Among 10 films that contain phosphorus, I look for an ionisation energy of 5.21 eV within 0.06 eV. Each candidate is calculated in turn with HISS in the unnamed plane-wave code. All structures were relaxed with HSE06 prior to the calculations reported here.

The band gap of each candidate is known from earlier calculations and is listed in the table below.

```
candidate	crystal structure	film	band gap (eV)
Sr2ZnAsP(110)	Cmc2_1	12.2 Å	1.429
ZnP2(100)	Pna2_1	9.2 Å	2.350
Al2Ga3SbP4(11-20)	R3m	3.9 Å	2.762
ZnAlPS(11-20)	R3m	17.2 Å	3.002
Cd2SiSnP4(100)	I-4	5.8 Å	1.639
MgZn2P2(11-20)	P-3m1	7.8 Å	1.936
InHgPSe(11-20)	R3m	12.6 Å	1.666
In4AsP3(11-20)	P3m1	4.2 Å	2.860
Ba2CuP2O8(001)	C2/m	6.6 Å	4.726
Ca2PN3(001)	Cmce	5.6 Å	3.630
```

Since earlier results for films that contain phosphorus mostly pair a larger band gap with a higher ionisation energy, I use the band gap to pick which candidate to try.

In4AsP3(11-20) is calculated first and gives 6.21 eV. Too high. A crystal with a smaller band gap comes next, namely InHgPSe(11-20) at 1.666 eV, which gives 6.02 eV. The value lies above the target, so I select Sr2ZnAsP(110), with a smaller band gap of 1.429 eV. I find 3.08 eV. A straight line through the last two results puts the target at a band gap of about 1.601 eV. Of the remaining candidates, Cd2SiSnP4(100) (1.639 eV) comes closest and gives 5.24 eV. I find the target of 5.21 eV met by Cd2SiSnP4(100), with 5.24 eV, after four runs.